For Al2Ga2InP5 (I-4m2), the question is which biaxial strain in the (001) plane gives a volume per atom of 20.9 Å³, to within 0.1 Å³. It is answered with PBEsol calculations in SIESTA. Calculations are restricted to -4.5, -3, -1.5 and 0 %, with no values in between.

The search starts at 0 %, which gives 21.6 Å³.

So far the value is too high. It is known that stretching a crystal usually gives it more volume. Accordingly, −3 % is tried next and gives 20.9 Å³. That meets the target of 20.9 Å³ within the tolerance, and the search stops after two runs.